Which of these 15 films that contain lead comes to a surface energy of 0.32 J/m², within 0.04 J/m²? Each is calculated in turn with r2SCAN+rVV10 using the unnamed code.

Earlier calculations give the mean nearest-neighbour distance of each candidate:

```
candidate	crystal structure	film	mean nearest-neighbour distance (Å)
Ca2PbO4(010)	Pbam	19.8 Å	2.20
Pb5Te3Se2(11-20)	R-3m	6.7 Å	2.91
MoPbO4(001)	I4_1/a	6.2 Å	1.89
PbS(001)	rock salt	18.1 Å	2.76
Ti3Pb2O8(110)	C2/m	5.3 Å	1.92
Sn3PbO8(010)	Cmmm	10.4 Å	2.03
PbO2(010)	Pbcn	11.9 Å	2.11
Si2Pb3C(100)	I-4m2	4.1 Å	2.42
SnPb2Te2Se(10-10)	P-3m1	7.8 Å	2.94
K2Ge2Pb2O7(10-10)	P-3	15.0 Å	1.96
PbSe2(100)	I4/mcm	12.8 Å	2.61
Si3PbC4(11-20)	P3m1	4.9 Å	1.82
PbTe(110)	rock salt	13.5 Å	3.07
Pb7SeS6(110)	C2/m	8.3 Å	2.71
SnPbSeS(11-20)	R3m	6.4 Å	2.63
```

Among films that contain lead, a larger mean nearest-neighbour distance has mostly gone with a lower surface energy in earlier results, and the search uses this.

The calculation for MoPbO4(001), the first candidate, gives 0.43 J/m². The last value is too high. A larger mean nearest-neighbour distance points to K2Ge2Pb2O7(10-10), at 1.96 Å, which gives 0.79 J/m². The calculation for K2Ge2Pb2O7(10-10) moved away from the target. The mean nearest-neighbour distance is therefore not the only guide, but the search goes on. To lower the result, we choose Si2Pb3C(100), whose mean nearest-neighbour distance of 2.42 Å is larger. The calculation gives 0.70 J/m². Since the value exceeds the target, PbS(001) follows, with a larger mean nearest-neighbour distance of 2.76 Å. It yields 0.34 J/m². This result lies within the tolerance, which identifies the crystal being searched for.